Search among films with (11-20) faces that contain selenium for a crystal with the wanted electron affinity

Which of these 8 films with (11-20) faces that contain selenium comes to an electron affinity of 3.9 eV within 0.1 eV? Candidates are taken one at a time, with PBEsol calculations in SIESTA. Before these calculations, all structures were relaxed with PBE.

The band gap of each candidate is known from earlier calculations:

| candidate | crystal structure | film | band gap (eV) |
|---|---|---|---|
| Zn4CdSeS4(11-20) | R3m | 5.9 Å | 2.40 |
| Mg2SeS(11-20) | P3m1 | 4.1 Å | 3.04 |
| Ge2SnTe2Se(11-20) | P3m1 | 8.5 Å | 0.74 |
| Pb3Se2S(11-20) | P-3m1 | 8.7 Å | 1.22 |
| ZnCdSeS(11-20) | P3m1 | 6.1 Å | 2.19 |
| SnPb4Se3S2(11-20) | R-3m | 4.3 Å | 1.44 |
| GeSn2Te2Se(11-20) | P3m1 | 4.3 Å | 0.97 |
| Mg4TeSe3(11-20) | R3m | 6.5 Å | 2.39 |

As a guide: in earlier results for films with (11-20) faces that contain selenium, a larger band gap usually came with a smaller electron affinity.

First up is Mg2SeS(11-20), which gives 3.0 eV. Since that is too low, Pb3Se2S(11-20) is run next for its smaller band gap (1.22 eV). It gives 3.5 eV. That is too low, so a crystal with a smaller band gap is next: Ge2SnTe2Se(11-20), whose band gap is 0.74 eV. It gives 4.1 eV. By a linear estimate the target sits at a band gap of about 0.90 eV, so the next candidate is GeSn2Te2Se(11-20), with 0.97 eV, the nearest of those left. Result: 3.8 eV. That is the one. Four runs in all.